**A search over the biaxial strain in the (010) plane for a wanted strain normal to the plane of In3Cu2Au2Sn (Pmm2)**

For In3Cu2Au2Sn (Pmm2), the biaxial strain in the (010) plane is to be found at which the strain normal to the plane comes to 1.6 % ± 0.3 %. Each setting is calculated with r2SCAN in VASP. The possible settings for a run are limited to -2, -1, +1 and +2 %, so the answer has to be found among these values.

At -2 %, the starting point, the calculation gives 2.9 %. Because a crystal that is stretched in a plane usually gets thinner across it, a result that is too high tells us which side to search next. The protocol takes -1 % and obtains 1.5 %.

With this the target of 1.6 % is met within the tolerance, and the search is complete. Between the runs, an interpolation places the exact value of 1.6 % near -1.07 %.